**Matching a desired formation energy among crystals with the rock-salt structure that contain arsenic**

Calculations with PBE in VASP, one candidate at a time, are used to find which of 12 crystals with the rock-salt structure that contain arsenic has a formation energy of -1.3060 eV/atom, allowing 0.0700 eV/atom. Each candidate's mean nearest-neighbour distance has been calculated before, and those values are collected below.

| candidate | mean nearest-neighbour distance (Å) |
|---|---|
| BAs | 2.31 |
| YAs | 2.91 |
| CdAs | 2.83 |
| NiAs | 2.46 |
| TiAs | 2.60 |
| LaAs | 3.10 |
| AsSe | 2.80 |
| SnAs | 2.90 |
| AlAs | 2.65 |
| ZrAs | 2.74 |
| ErAs | 2.92 |
| AsS | 2.68 |

For crystals with the rock-salt structure that contain arsenic, previous calculations show that those with a larger mean nearest-neighbour distance usually have a lower formation energy, and the search makes use of this trend. First in line is BAs, with a calculated formation energy of 0.8720 eV/atom. Being too high, the result points towards a larger mean nearest-neighbour distance, so SnAs is tried next. Its mean nearest-neighbour distance is 2.90 Å, and it yields -0.0559 eV/atom. The value lies above the target. A larger mean nearest-neighbour distance is needed, and LaAs, with 3.10 Å, gives -1.5739 eV/atom. The value lies below the target. A smaller mean nearest-neighbour distance is needed, and ErAs, with 2.92 Å, gives -1.2998 eV/atom. This is within the tolerance of the target value, so this crystal is the answer.